Exercise: choosing among crystals of space group F-43m by formation energy

Among 9 crystals of space group F-43m, we seek a formation energy of -2.2868 eV/atom, within 0.0900 eV/atom. Each trial is one MS2 calculation in VASP 6.6.1.

Known beforehand is the mean atomic mass of every candidate:

| candidate | mean atomic mass (u) |
|---|---|
| LiNdMgHg | 94.02 |
| Mg2TlCd | 91.35 |
| Mg2AlTl | 69.99 |
| RbNdMgHg | 113.65 |
| KNdMgHg | 102.06 |
| KNaNiF6 | 26.09 |
| AlCuAgRh | 75.33 |
| NaNdMgHg | 98.03 |
| BaTiSnPbO6 | 60.71 |

Earlier results for crystals of space group F-43m show that a higher mean atomic mass mostly goes with a higher formation energy. This guides the choice.

1. The search begins with Mg2TlCd, giving 0.0263 eV/atom.
2. Since the value is too high, KNaNiF6 follows, its mean atomic mass being lower at 26.09 u. It yields -2.2363 eV/atom.

The search ends at KNaNiF6, which gives -2.2363 eV/atom, after two runs.